Search for the biaxial strain in the (0001) plane that brings the minimum direct gap of Zn3SeS2 (P3m1) to 2.020 eV, within 0.007 eV. The values are calculated with r2SCAN in GPAW 26.7.0. The set of possible settings is fixed. It consists of 0, +1.5, +3 and +4.5 %.

The first run is at +3 %. It gives 1.976 eV. The result is below the target. To find the direction, a second run is made at +1.5 %. Result: 2.021 eV.

The tolerance is met. The search stops here. Interpolation between the runs puts exactly 2.020 eV at about +1.53 %.